For ZnSiN2 (P3m1), we look for the biaxial strain in the (0001) plane at which the density comes to 4.633 g/cm³, allowing a deviation of 0.008 g/cm³. Each run uses LAK in VASP 6.6.1. Calculations are available only at the following settings: -0.75, 0, +0.75 and +1.5 %.

To start, we try 0 %, which gives 4.694 g/cm³. The value so far is too high. Because stretching a crystal usually lowers its density, the next setting should lie on the side this indicates, so we try +0.75 %. It gives 4.634 g/cm³. We have reached the target of 4.633 g/cm³ within the tolerance, so we stop.